The question here is which biaxial strain in the (0001) plane brings the density of MoTeS (P-3m1) to 6.74 g/cm³, within 0.01 g/cm³. We answer it with PBE+D3(BJ) calculations in GPAW 26.7.0. Runs are possible at -0.8, 0, +0.8 and +1.6 %, and at no other settings.

To begin with, a run at -0.8 % gives 7.00 g/cm³. Physics gives a clear hint here, since stretching a crystal usually lowers its density. As the value so far is too high, the next step is +0.8 %, which yields 6.82 g/cm³. A straight line through the last two runs reaches the target at about +1.51 %. The nearest available setting is +1.6 %, which gives 6.74 g/cm³. This is close enough to the target of 6.74 g/cm³, and the search stops.